We searched for the strain along [111] under uniaxial stress that brings the minimum direct gap of NaI (rock salt) to 3.69 eV within 0.01 eV, using PBE in FLEUR MaX-R8.1. These calculations use structures relaxed with PBEsol. The calculations are limited to -4.5, -3, -1.5 and 0 %.

Starting at -3 %, we obtain 3.64 eV. Since the value is too low and one run leaves the direction open, we test -1.5 % and get 3.69 eV. The result is within tolerance, which ends the search after two runs.